The task is to find the biaxial strain in the (110) plane at which the mean nearest-neighbour distance of AlN (rock salt) reaches 2.0006 Å, within 0.0050 Å. Calculations with PBE in VASP answer this. Calculations are available only at -4.5, -3, -1.5 and 0 %.

The first run is at 0 %. It gives 2.0343 Å. A result that is too high calls for a change of setting. The change is chosen because stretching a crystal usually moves its atoms apart. -3 % is taken next. It yields 1.9733 Å.

A straight line through the last two runs reaches the target at about -1.7 %. The nearest available setting is -1.5 %. It gives 2.0038 Å. The tolerance is met. The search took three runs in total.